At which biaxial strain in the (001) plane does GaSb (zinc blende) reach a density of 5.64 g/cm³, within 0.01 g/cm³? This is answered with PET-OMAD-S calculations in UPET. Only the settings -2.4, -1.2, 0, +1.2 and +2.4 % are available for calculation.

The first run, at -2.4 %, gives 5.72 g/cm³. The search has so far given a value that is too high. We used the fact that stretching a crystal usually lowers its density to choose the next setting. That setting is 0 %. The result is 5.58 g/cm³. Drawing a straight line through the last two runs gives about -1.0 %. At -1.2 %, the nearest available setting, the result is 5.64 g/cm³. The target is met within the tolerance. The search ends with this run.